## A scan over the strain along [010] under uniaxial stress to reach a wanted uniaxial stress for InPO4 (Pnma)

For InPO4 (Pnma), we look for the strain along [010] under uniaxial stress at which the uniaxial stress comes to -1.397 GPa within 0.300 GPa. All runs use PBEsol and are done in VASP. Runs can be done at -2.4, -1.2, +1.2 and +2.4 %, but not at any setting in between or beyond.

The first run, at +1.2 %, gives 1.554 GPa. Physics helps here: more stretching needs more tensile stress. As the current value is too high, we move to -1.2 %. The result is -1.572 GPa.

This result is close enough, so no further runs are needed. Interpolation between the runs places exactly -1.397 GPa at about -1.07 %.